**Setting the density of states near the Fermi level of Ta3Ga2 (P4/mbm) by means of the thickness of a film with (100) faces**

At what thickness of a film with (100) faces does the density of states near the Fermi level of Ta3Ga2 (P4/mbm) come to 0.59 states/eV per atom, within 0.02 states/eV per atom? Calculations with PBEsol in GPAW 26.7.0 provide the answer. Only a fixed set of settings could be run, namely 3.4, 6.8, 10.2 and 13.7 Å.

My first calculation was made at 3.4 Å and gave 0.98 states/eV per atom.

Since the first result, taken at the outermost setting, was too high, only one direction was left to explore. The next run used 10.2 Å and returned 0.66 states/eV per atom.

That step moved toward the target without reaching it. The next run, further on at 13.7 Å, gave 0.58 states/eV per atom.

With this value inside the tolerance, I ended the search, having made three runs.